Among crystals of four elements: a crystal with a specified density

Among 14 crystals of four elements, the task is to find a crystal whose density is 4.497 g/cm³ to within 0.200 g/cm³. The density is calculated with r2SCAN, in VASP, candidate by candidate. The candidates are listed below with their mean atomic mass, which is already known.

```
candidate,mean atomic mass (u)
Zn2GaCuTe4 (I-42m),96.80
SrSnB2O6 (R-3),32.39
VCu3Se2S2 (Cmm2),57.96
Be2SiGeP4 (I-4),30.33
Cu2HgSiTe4 (Ama2),108.27
Al2Ga4As3P3 (P3m1),54.21
RuPb2BiO6 (Fm-3m),82.04
Ti2VWO8 (Cmm2),38.21
CoPd3Pt4Si8 (Pm),86.45
AlGaBi4Sb6 (Pm),138.60
AlGa2SbAs2 (I-4m2),73.01
LaAlBi2O6 (Pmn2_1),67.98
Mg2SiSnAs4 (I-4),61.89
NaAsIN (R3m),59.70
```

Among crystals of four elements, a higher mean atomic mass has mostly gone with a higher density in earlier results. The choice follows this. A first calculation, for AlGa2SbAs2, gives 4.896 g/cm³. Too high, so the search moves to a lower mean atomic mass and takes LaAlBi2O6, with 67.98 u. The result is 7.287 g/cm³. Contrary to the rule of thumb, the result for LaAlBi2O6 moves away from the target, so the mean atomic mass is only a rough guide. The search continues. As the value is above the target, SrSnB2O6 is chosen next for its lower mean atomic mass of 32.39 u. It yields 4.495 g/cm³. Close enough to 4.497 g/cm³, so this crystal is the one looked for.